Finding the share of Sb replaced by As that gives GaSb (zinc blende) the wanted Young's modulus

Using PBEsol in VASP 6.6.1, I searched for the share of Sb replaced by As at which the Young's modulus of GaSb (zinc blende) equals 108 GPa, within a tolerance of 2 GPa. Runs are possible only at the following settings: 0, 25, 50, 75 and 100 %.

I began at 75 %, which gave 96 GPa. The result is too low, but a single run cannot indicate the direction. A second run at 50 % gave 88 GPa. Since the last step led away from the target, I went to the other side, to 100 %, obtaining 107 GPa. As this is within the tolerance, no further runs were needed. The search took three runs in total.